Which of the point defects in crystals that contain indium has the wanted maximum gap near the Fermi level

Calculations with PBE in VASP 6.6.1, one candidate at a time, should find which of 10 point defects in crystals that contain indium has a maximum gap near the Fermi level of 0.554 eV within 0.070 eV. We know the distance to the site's neighbours of each candidate from earlier calculations, and the table shows these values.

```
candidate   crystal structure                      defect  mean distance to neighbours (Å)
InGaZnO4                  R3m                     3.57% F                           2.2328
Ga3InP4                 P-43m                      25% Si                           2.4603
In2S3                    R-3c  Cd-doped, cell of 30 atoms                           2.7101
Al3Ga2InN6                 Cm  Ge-doped, cell of 36 atoms                           1.9162
ZnIn2GeO6                 R-3  Bi-doped, cell of 40 atoms                           2.2032
AlGa2InO6                  R3  Mg-doped, cell of 40 atoms                           2.0982
AlIn3O6                    R3  Zr-doped, cell of 40 atoms                           2.1128
ScZnInO4                 Imma  Mn-doped, cell of 28 atoms                           2.0816
InAlN2                   P3m1   O-doped, cell of 36 atoms                           2.1949
GaInBi2O6                  R3  Cd-doped, cell of 30 atoms                           2.2359
```

Earlier results for point defects in crystals that contain indium show that those with a larger distance to the site's neighbours mostly have a smaller maximum gap near the Fermi level, and this guides the choice of the next candidate.

The search starts with Cd-doped GaInBi2O6, whose maximum gap near the Fermi level comes out as 1.940 eV. Too high, so we pick a crystal with a larger distance to the site's neighbours, namely Cd-doped In2S3 at 2.7101 Å. It yields 0.273 eV. Too low, so we pick a crystal with a smaller distance to the site's neighbours, namely Ga3InP4 with 25% Si at 2.4603 Å. It yields 0.575 eV. That matches the target of 0.554 eV, and the search stops after three runs.